We look for a surface energy of 0.88 J/m², within 0.03 J/m², among 11 films with (11-20) faces. Each candidate gets its own PBE calculation in the unnamed code.

The mean nearest-neighbour distance of every candidate has been calculated before. These values appear in the table.

| candidate | crystal structure | film | mean nearest-neighbour distance (Å) |
|---|---|---|---|
| In2CO(11-20) | R3m | 7.4 Å | 2.15 |
| AlInAs2(11-20) | R3m | 6.3 Å | 2.51 |
| Ga2BiSb(11-20) | R3m | 6.7 Å | 2.72 |
| GaP(11-20) | wurtzite | 7.8 Å | 2.34 |
| NaLaSeO(11-20) | R3m | 6.0 Å | 2.47 |
| SnPbTeS(11-20) | R3m | 6.6 Å | 2.74 |
| Li2TaSbO6(11-20) | R-3 | 10.4 Å | 1.94 |
| In2SbP(11-20) | R-3m | 4.0 Å | 2.64 |
| Ga4SbAsP2(11-20) | R3m | 10.2 Å | 2.42 |
| AlInO3(11-20) | R3m | 9.8 Å | 1.91 |
| Al2PN(11-20) | P3m1 | 15.7 Å | 2.00 |

The choice is guided by earlier results. For films with (11-20) faces, a larger mean nearest-neighbour distance mostly means a lower surface energy.

AlInO3(11-20) is calculated first and gives 1.17 J/m². Too high. Next comes In2CO(11-20), whose mean nearest-neighbour distance is larger at 2.15 Å. Its result is 0.87 J/m². Its result meets the target of 0.88 J/m². This crystal is the answer.